A target Grüneisen parameter of 0.602 for GaSb (zinc blende), within 0.020, is approached by varying the share of Ga replaced by Al, with each run computed using PET-OMAD-S in UPET. Only the settings 0, 25, 50, 75 and 100 % were accessible to the calculations.

The search is started at 100 %, where 0.300 is obtained.

The value from the first run at an extreme setting was found to be too low, which left settings on one side only. 50 % was taken next and gave 0.592. The tolerance is therefore satisfied, and the search was completed after two runs.